At which biaxial strain in the (0001) plane does the strain normal to the plane of GaCuS2 (R-3m) come to -1.374 %, within 0.300 %? Calculations with PBEsol in VASP 6.6.1 are used to answer this. The available settings were limited to -3, -1.5, +1.5 and +3 %.

Starting at -1.5 %, the calculation gives 1.348 %. So far the result is too high, and because a crystal that is stretched in a plane usually gets thinner across it, the search moves to +3 %. There the calculation gives -2.523 %. A straight line through the last two runs reaches the target at about +1.7 %. The nearest available setting is +1.5 %, which gives -1.275 %. With this value inside the tolerance, the search stops after three runs.